The question is which of 14 crystals that contain zinc has a maximum zone-centre phonon frequency without LO shift of 997 cm⁻¹, within 20 cm⁻¹. We calculate the maximum zone-centre phonon frequency without LO shift one candidate at a time, with PBE in CP2K 2026.2.

From earlier calculations we already know the bulk modulus of every candidate. They are collected here.

| candidate | structure | bulk modulus (GPa) |
|---|---|---|
| ZnCdO2 | R3m | 102.50 |
| ZnGeN2 | R3m | 141.14 |
| Zn2SeS | P3m1 | 62.58 |
| CdZnS2 | R3m | 59.35 |
| ZnSiN2 | R3m | 166.18 |
| Zn3Au | Cu3Au type | 94.91 |
| ZnCdHgS3 | P3m1 | 55.73 |
| ZrZn3 | Fm-3m | 93.76 |
| ZrZn2Al | P4/mmm | 98.75 |
| ZnCdSe2 | R3m | 49.36 |
| BaCaZn2Ge2 | P-6m2 | 42.53 |
| ZnCdO2 | P3m1 | 102.03 |
| ZnS | wurtzite | 69.85 |
| RbScZnN2 | P-4m2 | 52.65 |

Among crystals that contain zinc, a higher bulk modulus has mostly gone with a higher maximum zone-centre phonon frequency without LO shift in earlier results. We use this to decide which candidate to try.

The first candidate is ZnCdO2 (P3m1), and its maximum zone-centre phonon frequency without LO shift comes out as 508 cm⁻¹.

The value falls short, so we go to ZnSiN2, whose bulk modulus of 166.18 GPa is higher. We obtain 985 cm⁻¹.

That matches the target of 997 cm⁻¹, so this crystal is the one sought.